# Finding a crystal with a wanted electron affinity among films with (11-20) faces

The question here is which of 9 films with (11-20) faces has an electron affinity of 3.62 eV, within 0.02 eV. The electron affinity is calculated one candidate at a time with optB86b-vdW in VASP. A separate method, PBEsol, was used to relax the crystal structures before these calculations were made.

Earlier calculations give the band gap for every candidate, as shown in the following table.

| candidate | crystal structure | film | band gap (eV) |
|---|---|---|---|
| Hg2Pb3Te5(11-20) | – | 11 Å, Hg at the surface | 0.24 |
| Ge2TeS(11-20) | R3m | 8.0 Å | 0.74 |
| CdPbTe2(11-20) | R-3m | 8.8 Å | 0.52 |
| CdPbSeS(11-20) | R3m | 8.2 Å | 1.23 |
| ZnCdSeS(11-20) | R3m | 12.0 Å | 1.43 |
| AlP(11-20) | wurtzite | 9.7 Å | 1.88 |
| ZnAlPS(11-20) | – | 13 Å, P at the surface | 1.79 |
| Cd2SeS(11-20) | P3m1 | 8.4 Å | 1.70 |
| MgZnO2(11-20) | P3m1 | 4.9 Å | 2.24 |

Among films with (11-20) faces, the electron affinity has mostly been found to decrease as the band gap becomes larger in earlier results, so this helped decide which candidate to try next. Starting with Cd2SeS(11-20), the electron affinity comes out as 4.38 eV. Since the result is above the target, a crystal with a larger band gap is chosen next. This is MgZnO2(11-20), whose band gap is 2.24 eV, and it gives 3.62 eV. The result is within the tolerance, which means this crystal is the answer, found after two runs.